This section describes a search for the strain along [001] under uniaxial stress that brings the transverse strain of InSb (zinc blende) to −0.64 %, with a tolerance of 0.07 %. All runs use PBE in GPAW 26.7.0. Runs are possible at the following settings only: -2, -1, +1 and +2 %.

A first calculation at +1 % yields −0.34 %. The next setting is +2 %, since the value so far is too high and a crystal that is stretched in one direction usually shrinks across it. The run with +2 % returns −0.66 %. The target is thereby met within the tolerance, so no further runs are made.